# Searching crystals that contain cobalt for a chosen density

To find which of 11 crystals that contain cobalt reached a density of 7.129 g/cm³, within 0.200 g/cm³, candidates were calculated singly with r2SCAN in the unnamed plane-wave code.

The table gives the mean atomic mass of each candidate, known in advance.

| candidate | structure | mean atomic mass (u) |
|---|---|---|
| TiCo2Hg | Heusler | 92 |
| FeCo | CsCl type | 57 |
| CoSi2 | fluorite | 38 |
| V2CoO4 | spinel | 32 |
| Al3GaCo4 | Im-3m | 48 |
| CaCo2Si2 | I4/mmm | 43 |
| FeCo3 | Cu3Au type | 58 |
| Al3CoNiCu | Amm2 | 44 |
| Fe7Co | Cmmm | 56 |
| Co7Ni2 | P-31m | 59 |
| Zr3TiCo4Sb4 | P-43m | 87 |

Among crystals that contain cobalt, a higher mean atomic mass had mostly gone together with a higher density in earlier results. The search made use of this. The calculation for V2CoO4, the first candidate, gave 5.064 g/cm³. The result fell short, so a crystal with a higher mean atomic mass came next. Al3GaCo4, at 48 u, gave 7.091 g/cm³. This crystal met the target, and the search ended there.